This search looks for the share of Se replaced by S at which the volume per atom of WMo3Te2Se6 (Pm) hits 19.47 Å³ to within 0.09 Å³, using PBE+D3(BJ) as implemented in VASP 6.6.1. Calculations can be done at 0, 33.3, 50, 83.3 and 100 %, and at no other setting.

The first run, at 0 %, gives 20.94 Å³. Because the first run already used an extreme setting and its value was too high, the search can only move in one direction. We tried 33.3 % next, which gives 20.45 Å³. From the last two runs, a straight line predicts the target at roughly 100 %. The nearest setting on offer is 100 %. It yields 19.19 Å³. Fitting a straight line to the last two runs gives an estimate of about 85 %. We take 83.3 %, as close as we can get, and obtain 19.46 Å³. The result lies within the tolerance, and we stop the search at this point.